I looked for one of 12 films with (11-20) faces that contain phosphorus with an ionisation energy of 5.9 eV within 0.1 eV, calculating the candidates one by one with PBEsol in Quantum ESPRESSO.

The table below gives the band gap for each candidate, taken from earlier calculations.

\begin{tabular}{lrrr}
\hline
candidate & crystal structure & film & band gap (eV) \\
\hline
AlIn2Sb2P(11-20) & P3m1 & 4.4 Å & 1.45 \\
CaCd2P2(11-20) & P-3m1 & 6.4 Å & 0.44 \\
SrIn2P2(11-20) & P6\_3/mmc & 8.2 Å & 0.36 \\
In3SbP2(11-20) & P3m1 & 8.6 Å & 0.99 \\
AlGa2P2N(11-20) & P3m1 & 3.6 Å & 2.19 \\
AlP(11-20) & wurtzite & 9.6 Å & 1.80 \\
KZnP(11-20) & – & 8 Å, K at the surface & 1.43 \\
GaIn2P3(11-20) & P3m1 & 8.1 Å & 1.26 \\
Al4SbAs2P(11-20) & R3m & 8.1 Å & 0.85 \\
GaIn4As4P(11-20) & R3m & 6.3 Å & 0.39 \\
Al4InP5(11-20) & R3m & 7.8 Å & 1.29 \\
Ga2PN(11-20) & P3m1 & 3.5 Å & 2.28 \\
\hline
\end{tabular}

Among films with (11-20) faces that contain phosphorus, a larger band gap usually goes with a higher ionisation energy, at least in earlier results. That steered which candidates I picked.

1. The search began with GaIn4As4P(11-20), giving 5.0 eV.
2. With the result too low, I turned to GaIn2P3(11-20), which has a larger band gap (1.26 eV), and obtained 5.3 eV.
3. Too low, so I moved to a crystal with a larger band gap, namely AlP(11-20) (1.80 eV), which gave 5.8 eV.

This crystal fits the target, so no further candidates needed checking.